Sought: the biaxial strain in the (0001) plane that gives MoSe2 (P6_3/mmc) a mean nearest-neighbour distance of 2.5025 Å, within 0.0010 Å. All runs were made with LDA in CP2K 2026.2. No settings other than -1.5, 0, +1.5 and +3 % were considered in the calculations.

The value obtained in the first run, at 0 %, is 2.5108 Å. The next run used -1.5 %, which gave 2.5020 Å. This setting was chosen on the side indicated by physics, since stretching a crystal usually moves its atoms apart and the preceding value was too high. This value lies within the tolerance, so the search was concluded after two runs.